Setting the volume per atom of ZnGeP2 (I-42d) by means of biaxial strain in the (110) plane

The volume per atom of ZnGeP2 (I-42d) depends on the biaxial strain in the (110) plane. The aim is a value of 20.31 Å³, within 0.02 Å³. The runs use SevenNet-0 in SevenNet. Calculations are available only at -1, -0.5, 0, +0.5 and +1 %.

A first calculation at 0 % yields 20.51 Å³.

A result that is too high calls for a change of setting. The change is chosen because stretching a crystal usually gives it more volume. -1 % is taken next. It yields 20.30 Å³.

This is within the tolerance. The search ends here.

Interpolation between the runs puts exactly 20.31 Å³ at about -0.952 %.